This brief records a search for the biaxial strain in the (110) plane that brings the volume per atom of GaN (zinc blende) to 11.758 Å³, to within 0.040 Å³, using PBEsol as implemented in VASP 6.6.1. The runs were restricted to -2.4, -1.2, 0, +1.2 and +2.4 %, and no other settings can be evaluated.

The search begins at 0 %, which gives 11.364 Å³.

At this stage the result is too low. It is known that stretching a crystal usually gives it more volume. The search therefore moves to +2.4 %, where the value is 11.773 Å³.

This meets the target within the tolerance. The search concludes after two runs.